ZnSe (rock salt): finding the biaxial strain in the (001) plane that gives a chosen volume per atom

For ZnSe (rock salt) I wanted the biaxial strain in the (001) plane at which the volume per atom reaches 18.76 Å³, within 0.03 Å³. I searched for it with PBEsol calculations in the unnamed plane-wave code. The settings are limited to 0, +1, +2 and +3 %, so any run has to use one of them.

I began with a run at 0 % and got 18.30 Å³.

The value so far is too low. Since stretching a crystal usually gives it more volume, I moved to +1 %, which gave 18.52 Å³.

The last two runs put the target at about +2.1 % on a straight line. At +2 %, the nearest available setting, I got 18.76 Å³.

Since this lies within the tolerance, no further runs were needed. The search took three runs in total.